This section looks among 17 crystals of space group Cmmm that contain tungsten for one whose transverse speed of sound lies within 0.10 km/s of 2.36 km/s. Each candidate was calculated in turn with PET-OMat-S in UPET.

Earlier calculations give the mean nearest-neighbour distance for every candidate, as shown below.

| candidate | mean nearest-neighbour distance (Å) |
|---|---|
| TaW | 2.7996 |
| W2SO9 | 1.7888 |
| ReW2S6O3 | 2.1364 |
| Ta3WO8 | 2.0348 |
| WMoSi4 | 2.6067 |
| TaW3 | 2.7534 |
| Ir2RuWO8 | 1.9830 |
| Fe2NiW2 | 2.5625 |
| CrW | 2.6059 |
| ZrHf2WN4 | 2.2372 |
| NbAl6W | 2.7049 |
| TaW5 | 2.7528 |
| NbW | 2.8018 |
| Co2WMo | 2.6346 |
| NbW3 | 2.7528 |
| Nb3WO8 | 2.0499 |
| WMoO6 | 1.9138 |

Earlier results show a tendency among crystals of space group Cmmm that contain tungsten: a larger mean nearest-neighbour distance mostly goes with a lower transverse speed of sound. This served as a guide for the choice. A first calculation for NbW3 gave 2.57 km/s. With the result too high, a larger mean nearest-neighbour distance was called for, and NbW (2.8018 Å) came next, giving 2.14 km/s. With the result too low, a smaller mean nearest-neighbour distance was called for, and TaW3 (2.7534 Å) came next, giving 2.43 km/s. This crystal is the one that was sought, and the search ended after three runs.